### A target Young's modulus among crystals of space group P-6m2

The target is a Young's modulus of 193.2 GPa, with a tolerance of 10.0 GPa, and the candidates are 16 crystals of space group P-6m2. Their Young's modulus is calculated one by one with MACE-MPA-0 in MACE. The volume per atom of each candidate, known from earlier calculations, is listed in the table below.

```
candidate   volume per atom (Å³)
CdAu2Ru2Ge                  16.4
RhRu3                       13.9
TaMnFe4                     12.5
CaZnCu4                     15.8
Sc3AlN4                     12.6
NiPtIr6                     14.3
Al5CuRu4                    13.9
Co4PtGe                     12.5
ZrVN2                       10.4
MgSnN2                      13.2
Ni7Si4                      11.6
LiIn2Cu3                    18.7
La4P2S3                     28.9
Ti4AlInN2                   13.9
MnMoN2                       9.2
Mn3Fe3GeSn                  13.0
```

Earlier results for crystals of space group P-6m2 indicate that a larger volume per atom mostly goes together with a lower Young's modulus. The choice of candidates was based on this.

For LiIn2Cu3, the first candidate, the Young's modulus is 23.2 GPa. Since the result lies below the target, the next candidate should have a smaller volume per atom. This is Sc3AlN4, with 12.6 Å³, and its calculation gives 186.5 GPa. This value meets the target within the tolerance, so this crystal is the one being looked for.